# Finding the strain along [001] under uniaxial stress at which CoPd2PtSi4 (Pm) reaches a chosen volume per atom

For CoPd2PtSi4 (Pm), we look for the strain along [001] under uniaxial stress that brings the volume per atom to 14.254 Å³, allowing a tolerance of 0.005 Å³. Each run is a calculation with PBE in CP2K 2026.2. We should keep in mind that runs can only be made at the following settings: -0.75, 0, +0.75 and +1.5 %.

Starting at 0 %, we find 14.289 Å³.

The value so far is too high. Since stretching a crystal usually gives it more volume, the next setting should lie on the side this indicates, and so we take -0.75 %, which gives 14.257 Å³.

This meets the target: at -0.75 % the value is 14.257 Å³, after two runs in all.